Goal: among 12 films with (0001) faces, find one with a surface energy of 0.78 J/m², within 0.05 J/m². Surface energy is calculated one candidate at a time with PET-OMAD-S in UPET. Mean nearest-neighbour distance of the candidates, from earlier calculations:

```json
[
  {"candidate": "Nb3Te4(0001)", "crystal structure": "P6_3/m", "film": "3.6 Å", "mean nearest-neighbour distance (Å)": 2.713},
  {"candidate": "Na3Bi(0001)", "crystal structure": "P6_3/mmc", "film": "9.6 Å", "mean nearest-neighbour distance (Å)": 3.148},
  {"candidate": "Ag(0001)", "crystal structure": "hcp", "film": "11.8 Å", "mean nearest-neighbour distance (Å)": 2.854},
  {"candidate": "Cu(0001)", "crystal structure": "P6_3/mmc", "film": "10.4 Å", "mean nearest-neighbour distance (Å)": 2.512},
  {"candidate": "Ga2InAu2(0001)", "crystal structure": "P6_3/mmc", "film": "13.2 Å", "mean nearest-neighbour distance (Å)": 2.617},
  {"candidate": "Si3N4(0001)", "crystal structure": "P6_3/m", "film": "5.9 Å", "mean nearest-neighbour distance (Å)": 1.663},
  {"candidate": "Ga2O3(0001)", "crystal structure": "R-3c", "film": "9.0 Å", "mean nearest-neighbour distance (Å)": 1.879},
  {"candidate": "Sc(0001)", "crystal structure": "hcp", "film": "7.6 Å", "mean nearest-neighbour distance (Å)": 3.090},
  {"candidate": "Lu2O3(0001)", "crystal structure": "P-3m1", "film": "5.7 Å", "mean nearest-neighbour distance (Å)": 2.248},
  {"candidate": "Sn3N4(0001)", "crystal structure": "P6_3/m", "film": "8.7 Å", "mean nearest-neighbour distance (Å)": 2.011},
  {"candidate": "ZnPd3(0001)", "crystal structure": "P6_3/mmc", "film": "6.8 Å", "mean nearest-neighbour distance (Å)": 2.672},
  {"candidate": "Mg3Cd(0001)", "crystal structure": "P6_3/mmc", "film": "12.7 Å", "mean nearest-neighbour distance (Å)": 3.071}
]
```

Earlier results for films with (0001) faces show that a larger mean nearest-neighbour distance mostly comes with a lower surface energy. This guides the choice of candidate.

Run 1, Ga2O3(0001): 1.08 J/m². Result too high. Next candidate Sn3N4(0001), mean nearest-neighbour distance 2.011 Å, larger than before. Result 1.67 J/m². Sn3N4(0001) breaks the rule of thumb. Other factors besides mean nearest-neighbour distance matter here. Result too high. Next candidate Ga2InAu2(0001), mean nearest-neighbour distance 2.617 Å, larger than before. Result 0.75 J/m². This crystal meets the target within tolerance. The search stops here.